The aim is to find, among 11 crystals of space group C2/m, a crystal whose formation energy is -2.69 eV/atom to within 0.09 eV/atom. Candidates are calculated one after another using r2SCAN in the unnamed plane-wave code.

Previous calculations give the following volumes per atom for the candidates.

| candidate | volume per atom (Å³) |
|---|---|
| Ca3Nb2O8 | 14.572 |
| Ta2S5 | 30.014 |
| AlWS4 | 18.998 |
| Ti2AlN3 | 9.162 |
| Sc4InN5 | 11.630 |
| Hf2V2WMo | 17.028 |
| HfTi5N6 | 9.898 |
| Cd5PbS6 | 21.265 |
| KZr2BiO6 | 18.285 |
| CdSn5Se6 | 26.741 |
| HfMoO5 | 14.323 |

For crystals of space group C2/m, previous results indicate that the formation energy is mostly higher where the volume per atom is larger. The choice of candidates is guided accordingly.

Ta2S5 is calculated first. Its formation energy is -0.84 eV/atom.

The value lies above the target. Moving to a smaller volume per atom, the next choice is KZr2BiO6 (volume per atom: 18.285 Å³), with the result -2.68 eV/atom.

With this result inside the tolerance, the crystal is identified and the search stops.